The aim here is to find, among 9 films with (010) faces, one with an electron affinity of 3.4 eV to within 0.1 eV. Each candidate is calculated in turn using r2SCAN in the unnamed code.

For reference, the following table lists the band gap of each candidate, taken from earlier calculations.

| candidate | crystal structure | film | band gap (eV) |
|---|---|---|---|
| Li2O(010) | Pnma | 6.2 Å | 2.96 |
| YSc3Al2In3N9(010) | – | 7 Å, Al at the surface | 1.20 |
| ZnSnAsP(010) | Cc | 8.1 Å | 0.82 |
| OsP2(010) | Pnnm | 14.7 Å | 0.73 |
| Na3Ag2Cl5(010) | Immm | 11.0 Å | 2.78 |
| SrAgBiSe3(010) | P2_1/m | 4.2 Å | 1.91 |
| Al2GaInSbAs3(010) | Cm | 6.2 Å | 0.59 |
| LaTaO4(010) | C2/c | 11.4 Å | 4.49 |
| BaSrZn2S2O2(010) | Amm2 | 5.8 Å | 2.44 |

The choice is guided by earlier results for films with (010) faces: those whose band gap is larger mostly have an electron affinity that is smaller.

The search opens with BaSrZn2S2O2(010), and its electron affinity is 2.5 eV.

With the result below the target, we try YSc3Al2In3N9(010), whose band gap of 1.20 eV is smaller. Its result is 3.6 eV.

That is too high, so we turn to a crystal with a larger band gap: SrAgBiSe3(010), whose band gap is 1.91 eV. It gives 3.4 eV.

This is the crystal we were looking for, so the search stops here.